Searching over the biaxial strain in the (10-10) plane to reach a target Drude plasma energy for Mg (hcp)

For Mg (hcp), we looked for the biaxial strain in the (10-10) plane at which the Drude plasma energy was 7.79 eV, give or take 0.01 eV. We ran PBEsol in the unnamed plane-wave code at one setting after another. We could only run calculations at 0, +1.5, +3 and +4.5 %, so we limited the search to these settings.

The first run, at 0 %, gave 7.70 eV.

We had started at one end of the range, and the result there was already too low. Because no setting lay further out on that side, the search could only continue in the other direction. The next run used +1.5 % and returned 7.80 eV.

That result fell within the tolerance of the target, and we ended the search after two runs.

Between the runs, an interpolation gave about +1.35 % as the setting for exactly 7.79 eV.